**Crystals that contain phosphorus: screening by elastic constant C11**

Candidates are 9 crystals that contain phosphorus. Want elastic constant C11 at 71 GPa, within 7 GPa. SevenNet-0 in SevenNet, one at a time. Each candidate already has a calculated volume per atom. The values are below.

```
candidate,structure,volume per atom (Å³)
Co2P,antifluorite,11.5
HfTiPC,P4/mmm,14.6
Al3Ga2As4P,R3m,23.0
Y2BeP2S,P-6m2,25.0
Ca3PF3,Pm-3m,21.7
InBPN,P3m1,14.0
TaNbP2,P-3m1,16.1
Sr2InPO6,Fm-3m,11.9
GaIn6P7,R3m,25.6
```

Among crystals that contain phosphorus, earlier results link a larger volume per atom to a lower elastic constant C11 in most cases. The choice follows this.

Run 1 is Ca3PF3. Its elastic constant C11 comes out at 114 GPa. Over target, so larger volume per atom next. Candidate Y2BeP2S, volume per atom 25.0 Å³. Result: 68 GPa. That matches the target of 71 GPa. This is the crystal we looked for.